A search among crystals of three elements for a given band gap

It is asked which of 8 crystals of three elements has a band gap of 2.711 eV, within 0.200 eV. The band gap is calculated with PBE0 in VASP 6.6.1 for one candidate at a time. All calculations were performed on structures that had been relaxed with PBEsol beforehand. The candidates are listed below together with their mean atomic mass, which is already known.

| candidate | mean atomic mass (u) |
|---|---|
| GaAlP2 (Pmm2) | 39.66 |
| Y3ScO6 (R3) | 40.77 |
| Zn4TeS3 (Cm) | 60.66 |
| LuPO4 (P6_222) | 44.99 |
| Ga5SbAs4 (R3m) | 77.01 |
| Si3Ge3N8 (P-6) | 29.59 |
| Ga2AsP (R3m) | 61.34 |
| ZrGeO4 (P2_1/c) | 37.98 |

In earlier results for crystals of three elements, the band gap mostly falls as the mean atomic mass rises, a higher mean atomic mass going with a smaller band gap. This trend guides the selection.

As the first candidate, ZrGeO4 is taken. Its band gap comes out as 5.426 eV. The value is too high. The next candidate is therefore Zn4TeS3, whose mean atomic mass is higher, at 60.66 u, and for which 2.598 eV is obtained. This crystal is therefore the one that was sought, and the search ends.